To find the crystal among 12 films with (001) faces whose ionisation energy is 2.97 eV, within 0.20 eV, the candidates were calculated one by one with the unnamed plane-wave code at the HSE06 level.

For each of the candidates, the mean nearest-neighbour distance had already been calculated previously, and the values are listed below.

| candidate | crystal structure | film | mean nearest-neighbour distance (Å) |
|---|---|---|---|
| Sr2NF(001) | Fd-3m | 10.6 Å | 2.5450 |
| ScVO4(001) | I4_1/a | 13.2 Å | 1.7773 |
| Ca2PN3(001) | Cmce | 5.6 Å | 1.8550 |
| GaBiO3(001) | Pcca | 19.8 Å | 1.9007 |
| AlSiP3(001) | Pnma | 12.1 Å | 2.2391 |
| BaMoO4(001) | I4_1/a | 6.3 Å | 1.9141 |
| Li2O(001) | Pnma | 5.8 Å | 1.8465 |
| Ag2SeO4(001) | Fddd | 9.4 Å | 1.8545 |
| ZnGeO3(001) | Pnma | 10.0 Å | 1.8941 |
| Sr3SiO(001) | Pnma | 14.1 Å | 2.6402 |
| NbGaO4(001) | P2/c | 12.4 Å | 1.8878 |
| Mg4VO5(001) | I4/m | 4.2 Å | 2.0826 |

The choice of candidates was guided by earlier results for films with (001) faces, which show that those with a larger mean nearest-neighbour distance mostly have a lower ionisation energy.

I started with Ag2SeO4(001), and its ionisation energy comes out as 7.49 eV. Since the result is too high, I chose a crystal with a larger mean nearest-neighbour distance next, namely Sr2NF(001) (2.5450 Å), and it gives 2.91 eV. This is close enough to the target of 2.97 eV, so this crystal is the one that was sought, found after two runs.